Our question is at what biaxial strain in the (0001) plane the volume per atom of Ge7Sn (P3m1) reaches 24.947 Å³, allowing a tolerance of 0.060 Å³. To answer it, we run calculations with SevenNet-0 in SevenNet. Only -1.5, 0, +1.5 and +3 % are available as settings for the runs, and any answer must be chosen from among them.

Our first calculation, at 0 %, yields 25.355 Å³. With a value that is too high, we can use what physics tells us to pick the next setting. In this case stretching a crystal usually gives it more volume, which points toward -1.5 %, and that setting gives 24.956 Å³. The result lies within the tolerance, which means the search is finished. Reaching 24.947 Å³ took two runs.